For MgO (rock salt), we searched for the pressure at which the lattice parameter a equals 4.211 Å to within 0.007 Å, using PBEsol as implemented in the unnamed code. Only the settings 0, 5, 10 and 20 GPa are accessible in these calculations.

At 10 GPa, the first calculation yields 4.135 Å.
Our value is too low. We know that pressure usually shortens the lattice parameters, so the next setting to try is 0 GPa, and it yields 4.214 Å.
This is within the tolerance of the target, and the search ends here.
An interpolation between the runs places the exact target of 4.211 Å at about 0.38 GPa.